**Search for the pressure at which Si2Ge2SnC (P3m1) reaches a set mean nearest-neighbour distance**

At which pressure does the mean nearest-neighbour distance of Si2Ge2SnC (P3m1) come to 2.17 Å, within 0.01 Å? I settle this with r2SCAN calculations in GPAW. My calculations are restricted to the settings 0, 5, 10 and 15 GPa, so I cannot evaluate any value in between.

At 0 GPa, the first calculation yields 2.22 Å.

The result so far is too high. Since pressure usually brings the atoms closer together, I move to 5 GPa, which gives 2.19 Å.

The linear estimate from the last two runs is about 8.3 GPa. The closest setting is 10 GPa. It gives 2.16 Å.

The result lies within the tolerance. I end the search after three runs.